At which share of Zn replaced by Cd does the volume per atom of MgZn3O4 (Pm) reach 13.3 Å³, within 0.2 Å³? Calculations with r2SCAN in VASP answer this. Only the settings 0, 16.7, 50, 83.3 and 100 % are available for calculation.

We start at 83.3 % and obtain 14.6 Å³. We are above the target but cannot yet tell which way to move, so the next run uses 50 % and returns 13.4 Å³. The value falls inside the tolerance around the target, which ends the search after two runs.